### A wanted surface energy for VO2 (P4_2/mnm), reached by changing the thickness of a film with (100) faces

The surface energy of VO2 (P4_2/mnm) should reach 0.773 J/m² within 0.007 J/m². The thickness of a film with (100) faces is varied to find the point. Method: PBEsol, program: Quantum ESPRESSO. The available settings are 4.5, 6.8, 9.1 and 11.3 Å. No others can be run.

The first run is at 4.5 Å. It gives 0.831 J/m².
Run one was at an extreme setting. The value was above the target. Only one direction is left to search. 9.1 Å was tried next. Result: 0.705 J/m².
4.5 Å and 9.1 Å bracket the target. So 6.8 Å is tried next. Result: 0.778 J/m².
The target was 0.773 J/m². This result is within the tolerance. No further runs are needed.